Goal: find the pressure at which the density of ZnPt2Sn (F-43m) reaches 15.16 g/cm³, within 0.07 g/cm³. Calculated with rev-vdW-DF2 in CP2K 2026.2. We can compute at 0, 4, 8, 12 and 16 GPa and at no other settings.

Started at 0 GPa. Result: 13.82 g/cm³.

8 GPa is next, because pressure raises the density and the value so far is too low. It gives 14.54 g/cm³.

By a straight line through the last two points, the target lies at about 14.9 GPa. The run at 16 GPa, the closest setting available, gives 15.15 g/cm³.

This meets the target of 15.16 g/cm³. Done after three runs.